We want to find the share of V replaced by Zn that brings the formation energy of ZrV2 (cubic Laves) to -0.16 eV/atom, give or take 0.02 eV/atom, using PBE in VASP. Runs can be done at 0, 25, 50, 75 and 100 %, but not at any setting in between or beyond.

The first run, at 25 %, gives -0.03 eV/atom. Since the result is too high and the direction is not yet known, we make a second run at 75 %. The result is -0.17 eV/atom. That falls close enough to -0.16 eV/atom, and the search is done. Between the runs, an interpolated estimate for exactly -0.16 eV/atom is about 71.4 %.